Which of 13 crystals that contain aluminium has a Debye temperature of 187.28 K (tolerance 20.00 K)? Candidates are evaluated sequentially with MACE-MPA-0+D3(BJ) in MACE 0.3.16. Previously calculated mean nearest-neighbour distances for all candidates are as follows.

\begin{tabular}{lr}
\hline
candidate & mean nearest-neighbour distance (Å) \\
\hline
Al2In2As3P (Pmm2) & 2.46 \\
AlIn7N8 (Cm) & 2.08 \\
Al4Ga2SbAs3P2 (P1) & 2.40 \\
HfAl2SnO6 (P4/mmm) & 1.98 \\
AlP (zinc blende) & 2.36 \\
Sc4AlN5 (R-3m) & 2.19 \\
Al3AsP2O12 (C2) & 1.62 \\
Al2Ga2InSb5 (R3m) & 2.67 \\
Al2GaInCu4O8 (P2/m) & 1.89 \\
Al5InP6 (P3m1) & 2.37 \\
Al2CdTe4 (spinel) & 2.79 \\
ScAl2Ga2In3O12 (R3) & 1.96 \\
Al8As5P3 (P2) & 2.39 \\
\hline
\end{tabular}

Previous results for crystals that contain aluminium establish a tendency for the Debye temperature to be lower where the mean nearest-neighbour distance is larger. The search makes use of this.

For Al5InP6, the first candidate, the calculated Debye temperature is 446.10 K. This is above the target, so the next candidate has a larger mean nearest-neighbour distance: Al2CdTe4, with a mean nearest-neighbour distance of 2.79 Å. It gives 187.89 K. As this result lies within tolerance of the target value, this crystal is the one sought.